**Finding a crystal among crystals that contain iodine that has the wanted density**

We looked for a crystal with a density of 2.7 g/cm³, give or take 0.2 g/cm³, among 14 crystals that contain iodine. Candidates were calculated one by one with PBE in VASP 6.6.1.

The mean atomic mass is already known for every candidate and is listed below.

```
candidate     structure  mean atomic mass (u)
Cs2SnPbI3Cl3       Pmmm                   108
Na3AgI4           P-43m                    86
AlAuAsI             R3m                   106
Rb2HfI5Cl          I4mm                   113
Na2CuSbI6          P4/m                    99
NaLaSbI          P4/mmm                   103
Cs3IBr2           P-6m2                   114
Bi4AsTe4I          C2/m                   155
Cs2PtI6           Fm-3m                   136
Pt8PI               P-4                   172
Tl2SnPbI6          P4/m                   150
BaI2              P-62m                   130
Fe2SeI2O           P4mm                    77
K6IBrO2          P4/mmm                    47
```

Among crystals that contain iodine, a higher mean atomic mass has mostly gone with a higher density in earlier results, and the search uses that as a guide.

The first candidate is Cs3IBr2, with a density of 3.5 g/cm³. The result is above the target, so the next candidate should have a lower mean atomic mass. AlAuAsI, with 106 u, comes out at 6.2 g/cm³. Against the rule of thumb, AlAuAsI moved the result away from the target. The mean atomic mass clearly isn't the whole story, so the search goes on. Since that is too high, we pick Fe2SeI2O, whose mean atomic mass is lower at 77 u. Its result is 5.6 g/cm³. Since that is too high, we pick K6IBrO2, whose mean atomic mass is lower at 47 u. Its result is 2.6 g/cm³. That fits, so the search stops with this crystal.